The aim is to find the thickness of a film with (11-20) faces at which Ti (hcp) has a mean nearest-neighbour distance of 2.771 Å, within 0.002 Å. Each run is a PBE calculation in VASP. The available settings are 5.9, 7.3, 8.8 and 10.3 Å, and runs at any other setting are not possible.

A first calculation at 5.9 Å yields 2.733 Å.

Too low at the extreme setting, so the next run moves inward. At 7.3 Å the result is 2.748 Å.

Still short of the target in the same direction, so the next run is at 10.3 Å. It gives 2.772 Å.

This is within the tolerance, and the search ends after three runs.